**A target effective hole mass among crystals that contain tellurium**

Question: which of 11 crystals that contain tellurium has an effective hole mass of 2.81 mₑ, within 0.01 mₑ? We calculate the effective hole mass with RPBE in GPAW, one candidate at a time. All structures were first relaxed with PBEsol. The calculations here then started from them. Known band gaps of the candidates, from earlier calculations:

```json
[
  {"candidate": "Mg2Pb4TeSe4S", "structure": "Amm2", "band gap (eV)": 0.7},
  {"candidate": "ZnCd2Te3", "structure": "Cmc2_1", "band gap (eV)": 1.0},
  {"candidate": "Ge2Pb4TeSe4S", "structure": "Amm2", "band gap (eV)": 0.6},
  {"candidate": "Cd4HgTe5", "structure": "I-4", "band gap (eV)": 0.6},
  {"candidate": "Zn3Te2Se", "structure": "P3m1", "band gap (eV)": 0.9},
  {"candidate": "CdPbTe2", "structure": "R3m", "band gap (eV)": 1.0},
  {"candidate": "HfTeO4", "structure": "Cmmm", "band gap (eV)": 1.4},
  {"candidate": "Zn4TeS3", "structure": "P3m1", "band gap (eV)": 0.5},
  {"candidate": "Zn2CdHgTe2Se2", "structure": "Pm", "band gap (eV)": 0.4},
  {"candidate": "ZnBeTeSe", "structure": "P3m1", "band gap (eV)": 1.3},
  {"candidate": "GaInCdTe4", "structure": "I-4", "band gap (eV)": 1.1}
]
```

In earlier results for crystals that contain tellurium, band gap and effective hole mass mostly rise together: a larger band gap, a larger effective hole mass. That tells us where to look. First candidate: Cd4HgTe5. Its effective hole mass comes out at 0.13 mₑ. Too low, so we go to a larger band gap: HfTeO4 (1.4 eV), which gives 2.81 mₑ. This is the crystal that was sought, with a value matching 2.81 mₑ.